Searching crystals of space group P6_3/mmc for a desired maximum zone-centre phonon frequency without LO shift

Among 13 crystals of space group P6_3/mmc, we look for one with a maximum zone-centre phonon frequency without LO shift of 699.2 cm⁻¹, within 20.0 cm⁻¹, calculating the maximum zone-centre phonon frequency without LO shift with CHGNet 0.3.0 in the chgnet package for one candidate at a time.

The following table collects the volume per atom for each candidate, as obtained in earlier calculations.

```
candidate  volume per atom (Å³)
Ge                         23.9
CaGa2P2                    21.2
AlCuO2                     10.2
LiNbS2                     15.9
Al                         16.6
Sr                         54.8
Ti2InC                     15.3
ScAl3C3                    11.7
Mg                         22.9
Li3P                       14.9
TaC                        13.3
Si                         20.3
ZrBeSi                     14.8
```

In earlier results for crystals of space group P6_3/mmc, candidates with a larger volume per atom mostly had a lower maximum zone-centre phonon frequency without LO shift, so we let the volume per atom steer the search. The search starts with Li3P, which gives 432.7 cm⁻¹. Being below the target, this calls for a candidate with a smaller volume per atom. ScAl3C3, at 11.7 Å³, gives 704.9 cm⁻¹. This is close enough to 699.2 cm⁻¹ to satisfy the tolerance, and we take this crystal as the result.